For Ca2TiSiO6 (Fm-3m), the question is which biaxial strain in the (001) plane yields a band gap of 2.92 eV within 0.02 eV. Calculations with r2SCAN+D3(BJ), carried out in the unnamed code, provide the answer. Calculations are available only at the following settings: 0, +1.5, +3 and +4.5 %.

At +3 %, the initial run returns 2.67 eV. That falls short of the target. To learn which way the value moves, a second run is made at +4.5 %, yielding 2.58 eV. The last two runs, joined by a straight line, point to roughly -1.2 %. At 0 %, the closest setting available, the value is 2.91 eV. With 2.91 eV at 0 %, the target is met, and the search is complete after three runs.